The search covers 10 crystals of space group Pm-3m that contain sulfur, looking for a Young's modulus of 93.6 GPa give or take 2.0 GPa. Each candidate is calculated in turn, with PET-OMAD-S in UPET 0.3.1. From earlier calculations, the candidates have the following values of mean nearest-neighbour distance.

| candidate | mean nearest-neighbour distance (Å) |
|---|---|
| Sr4Te3S | 3.235 |
| Y3PbS4 | 2.789 |
| Sr4SeS3 | 3.015 |
| Ba4SeS3 | 3.201 |
| Y3ScS4 | 2.697 |
| Ca4SeS3 | 2.846 |
| Sc3PbS4 | 2.685 |
| Li8SeS3 | 2.470 |
| Y4PS3 | 2.747 |
| Pb4SeS3 | 2.979 |

In earlier results for crystals of space group Pm-3m that contain sulfur, the Young's modulus was mostly lower where the mean nearest-neighbour distance was larger. This rule, limited to crystals of space group Pm-3m that contain sulfur, informs the selection.

1. First candidate: Pb4SeS3. It gives 64.0 GPa.
2. The result falls short. Choosing a smaller mean nearest-neighbour distance leads to Sc3PbS4 (2.685 Å), which gives 99.5 GPa.
3. Joining the last two points with a straight line gives a mean nearest-neighbour distance near 2.734 Å. Y4PS3, with 2.747 Å, is nearest among the rest and gives 117.9 GPa.
4. For Y4PS3, the result moved away from the target rather than towards it. Mean nearest-neighbour distance is therefore not the whole story. The search continues. Since the value is too high, Ca4SeS3 is chosen for its larger mean nearest-neighbour distance of 2.846 Å. Its result is 94.5 GPa.

This is the crystal in question, and the search ends.